## Screening crystals of space group Imma for a chosen effective electron mass

This search covers 13 crystals of space group Imma. The target is an effective electron mass of 0.60 mₑ, within 0.02 mₑ, and each candidate gets its own PBE run in VASP. Here is the band gap of each candidate, taken from earlier calculations.

| candidate | band gap (eV) |
|---|---|
| SiO2 | 5.38 |
| ScInCdO4 | 1.84 |
| GeSnO2 | 0.85 |
| RbNa3F4 | 4.76 |
| Ge2SnN4 | 0.48 |
| CaZrO3 | 3.60 |
| MgSnO2 | 1.82 |
| CsAlSO | 3.00 |
| MgZnGeO4 | 1.84 |
| Mg2SnO4 | 2.55 |
| BaSrF4 | 6.31 |
| YAlO3 | 4.39 |
| Si4Ge | 0.49 |

In crystals of space group Imma, a larger effective electron mass mostly goes with a larger band gap, according to earlier results. This guides the search.

1. For Mg2SnO4, the first candidate, the effective electron mass is 0.30 mₑ.
2. Since the result is too low, the next candidate has a larger band gap: RbNa3F4, at 4.76 eV, giving 0.56 mₑ.
3. From the last two results, a straight line gives about 5.10 eV for the band gap. We take SiO2 (5.38 eV) and get 0.61 mₑ.

That is the crystal we were after. The search ends.